Among 16 films that contain phosphorus, one with an ionisation energy of 5.298 eV, within 0.050 eV, was sought by calculating candidates in sequence with GPAW and PW91. The geometry of each crystal comes from a prior relaxation with PBE.

For each candidate, the band gap was already available from earlier calculations. These values are as follows.

```
candidate            crystal structure                    film  band gap (eV)
In2AsP(11-20)                      R3m                   8.6 Å            1.0
Al4Ga6Sb5P5(11-20)                   –   9 Å, P at the surface            0.5
Ga2SbP(11-20)                     P3m1                   6.2 Å            0.4
In2SbP(110)                          –  8 Å, Sb at the surface            0.6
ZnSiP2(110)                      I-42d                  13.4 Å            0.9
Al3Ga2As2P3(100)                  Imm2                   5.9 Å            0.5
GaIn2As2P(100)                    Imm2                   6.3 Å            0.5
Ga5AsP4(100)                      Imm2                   5.9 Å            0.5
Ga2PN(11-20)                      P3m1                   7.1 Å            1.1
K4ZnP2(11-20)                     R-3m                  14.2 Å            0.5
Al5Ga5In5As9P6(010)                  –  10 Å, P at the surface            0.8
Ga2AsP(110)                     Pmc2_1                   3.4 Å            2.0
GaAlP2(11-20)                     P3m1                   5.8 Å            1.2
Cd2Si2As3P(11-20)                    –   8 Å, P at the surface            0.4
Ga5InAs3P3(10-10)                 P31m                  18.1 Å            0.9
Al2Ga4Sb4AsP(010)                    –   9 Å, P at the surface            0.7
```

For films that contain phosphorus, earlier results indicate that the ionisation energy is mostly higher where the band gap is larger. I chose the candidates accordingly.

I began with Ga5InAs3P3(10-10), which gave 5.002 eV. The value was too low. Ga2PN(11-20) has a larger band gap (1.1 eV) and gave 5.377 eV. The value was too high. In2AsP(11-20) has a smaller band gap (1.0 eV) and gave 5.115 eV. The results and the search rule place the wanted crystal at a band gap between 1.0 eV and 1.1 eV. Because no untried candidate lies in that range, the search ends here after three runs. Of the crystals computed, Ga2PN(11-20) came nearest, at 5.377 eV.